The problem is to find the thickness of a film with (0001) faces at which the density of states near the Fermi level of VSi2 (P6_422) reaches 0.795 states/eV per atom, within 0.009 states/eV per atom. Calculations with PBEsol in SIESTA are used to answer it. The crystal structures used here had previously been relaxed with PBE. Runs may be carried out at 4.2, 6.4, 8.5 and 10.6 Å, and at no other settings.

The calculation at 10.6 Å, our starting point, gives 0.619 states/eV per atom. The first run was placed at one end of the range of settings, and its result came out too low. Only settings on one side are left to try, so the search moves to 8.5 Å, which gives 0.621 states/eV per atom. We have moved the right way but have not yet gone far enough. A run at 4.2 Å gives 0.793 states/eV per atom. The result therefore meets the target within the tolerance. In total, three runs were needed.